### Selection of a crystal with a given Debye temperature from a set of crystals that contain mercury

Among 14 crystals that contain mercury, the one with a Debye temperature of 224 K, within 4 K, is sought. The Debye temperature is calculated for one candidate at a time with r2SCAN in VASP 6.6.1. The following table lists the mean nearest-neighbour distance of the candidates as determined in earlier calculations.

```
candidate    structure  mean nearest-neighbour distance (Å)
Mg3Hg2S5         I-4m2                               2.4840
HgCdTe2         P4/mmm                               3.0353
LaTlHg2        Heusler                               3.2633
Cd2HgTeS2         P3m1                               2.6008
Hg6TeS5           P31m                               2.5933
MgHg3Te4         P-43m                               2.8179
Hg4TeSe3          Pmm2                               2.7022
Hg4TeSe2S         P3m1                               2.6618
HgPd            P4/mmm                               2.8728
Cd2HgSeS2         P3m1                               2.5752
Cu2HgSiTe3S         Cm                               2.4159
Hg2TeSe            R3m                               2.7225
MgHgSn2As4         I-4                               2.6226
Cd2HgS3           P3m1                               2.5531
```

In earlier results for crystals that contain mercury, the mean nearest-neighbour distance and the Debye temperature mostly change in opposite directions. This relation, limited to crystals that contain mercury, served as a guide in the search. A first calculation is performed for Cd2HgS3 and yields a Debye temperature of 194 K. Since the value is too low, the search moves to a smaller mean nearest-neighbour distance. For Cu2HgSiTe3S, with 2.4159 Å, 222 K is obtained. As this value lies within the tolerance of the target, the search among the crystals was concluded with this candidate.